**Which of the crystals of space group P-6m2 that contain copper has the wanted formation energy**

The task here is to find, among 10 crystals of space group P-6m2 that contain copper, a crystal whose formation energy is −0.1563 eV/atom within 0.0070 eV/atom. Each candidate is calculated in turn with PBE in VASP 6.6.1.

Before the search begins, the mean atomic mass is known for all candidates. The values are listed below.

| candidate | mean atomic mass (u) |
|---|---|
| AlCu6Rh | 63.90 |
| NiCu2Te3 | 94.76 |
| AlCu4Si | 51.54 |
| NiCu2S3 | 46.99 |
| Al3Co2Cu3 | 48.68 |
| NiCu2Se3 | 70.45 |
| CdNi2Cu2Ge | 71.59 |
| Cu6AgPt | 85.53 |
| Al3Cu5 | 49.83 |
| NiCu5 | 62.74 |

For crystals of space group P-6m2 that contain copper, earlier results indicate that the formation energy is mostly higher where the mean atomic mass is higher. The choice of candidates follows this trend.

1. The first candidate is NiCu2Te3. Its formation energy is 0.0093 eV/atom.
2. This is too high, so the next candidate should have a lower mean atomic mass. We take NiCu5, with a mean atomic mass of 62.74 u, and obtain 0.0112 eV/atom.
3. For NiCu5 the value has moved the wrong way, although the mean atomic mass suggested otherwise. This is a reminder that the mean atomic mass is only a rough guide, and the search continues. Since the value is too high, we choose NiCu2S3, which has a lower mean atomic mass of 46.99 u. The calculation yields −0.1826 eV/atom.
4. A straight line through the last two results puts the target at a mean atomic mass of about 49.13 u. Of the candidates left, Al3Co2Cu3 comes nearest, at 48.68 u, and it gives −0.1575 eV/atom.

This crystal therefore meets the target of −0.1563 eV/atom within the tolerance, and the search ends after four runs.